Calculations with GPAW at the PBEsol level were used to find the shear strain between [11-20] and [0001] for which the mean nearest-neighbour distance of ScCo3B2 (P6/mmm) lies within 0.0007 Å of 2.1514 Å. I could run the calculations only at the following settings: 0, +0.75, +1.5 and +2.25 %.

At 0 %, the first calculation yielded 2.1598 Å.

Since the first result, taken at the outermost setting, was too high, only one direction was left to explore. The next run used +0.75 % and returned 2.1554 Å.

The last two runs, joined by a straight line, point to about +1.43 %. I therefore calculated at +1.5 % and obtained 2.1511 Å.

This is within the tolerance, so the search ended there after three runs.